At which pressure does the lattice parameter c of Ba2PbO4 (I4/mmm) reach 13.131 Å, within 0.030 Å? PBE calculations in VASP 6.6.1 are used to find out. Runs are available only at 0, 5, 10, 15 and 20 GPa.

At 0 GPa, the starting point, the result is 13.423 Å.

The current value is too high, and pressure usually shortens the lattice parameters. This points to 5 GPa as the next setting. It gives 13.261 Å.

The last two results, joined by a straight line, point to about 9.0 GPa. We run the nearest available setting, 10 GPa, and obtain 13.127 Å.

The run at 10 GPa gives 13.127 Å, which meets the target. In total, three runs were needed.